At what pressure would the lattice parameter a of Nb3Si (Pm-3n) reach 5.0719 Å, within 0.0030 Å? Calculations with PBE in CP2K were used to find out. Only a fixed set of settings was available for the simulations: 0, 2, 4, 6 and 8 GPa.

The search began at 0 GPa, which gave 5.1252 Å.

The value so far was too high. Since pressure usually shortens the lattice parameters, the next run used 4 GPa, which gave 5.0891 Å.

A straight line through the last two runs reached the target at about 5.9 GPa. The nearest available setting was 6 GPa, which gave 5.0723 Å.

That settled it. The result lay within the tolerance, and three runs had been enough.